# Finding a wanted band gap among crystals that contain indium

The task is to find, among 10 crystals that contain indium, one with a band gap of 4.04 eV, to within 0.10 eV. Each candidate needs its own PBE0@PBE calculation in GPAW 26.7.0. The structures come from an earlier relaxation with PBEsol, not with the method used here. Here is the known mean atomic mass of each candidate.

\begin{tabular}{lr}
\hline
candidate & mean atomic mass (u) \\
\hline
InPS4 (I-4) & 45.67 \\
In2O3 (C2/c) & 55.53 \\
AlIn2BN4 (Pm) & 40.43 \\
AlInO3 (P6\_3/mmc) & 37.96 \\
InAgO2 (R-3m) & 63.67 \\
Al2InN3 (P3m1) & 35.13 \\
Al2InSb2As (I-4m2) & 81.20 \\
In2O3 (R-3c) & 55.53 \\
Al5InSb4As2 (Cm) & 73.88 \\
In7As3P4 (Cm) & 82.31 \\
\hline
\end{tabular}

Past results for crystals that contain indium guide the search. In these crystals a higher mean atomic mass mostly means a smaller band gap. For AlInO3, the first candidate, you obtain 4.73 eV. Since the value exceeds the target, InPS4 comes next, with a higher mean atomic mass of 45.67 u. It gives 4.08 eV. That matches the target of 4.04 eV, and the search ends after two runs.